We want the thickness of a film with (110) faces at which K2O (antifluorite) has a minimum direct gap of 1.446 eV, to within 0.010 eV. To find it we run r2SCAN in VASP at several settings. Runs are possible only at 4.5, 6.7, 9 and 11.2 Å.

A first calculation at 6.7 Å yields 1.415 eV.

Too low, but one point says nothing about the direction. A second run at 4.5 Å gives 1.239 eV.

We moved in the wrong direction. The next run is at 11.2 Å, on the other side, and gives 1.502 eV.

Since the results at 6.7 Å and 11.2 Å bracket the target, we pick 9 Å, which lies between them, and get 1.448 eV.

This is within the tolerance, and the search is complete after four runs.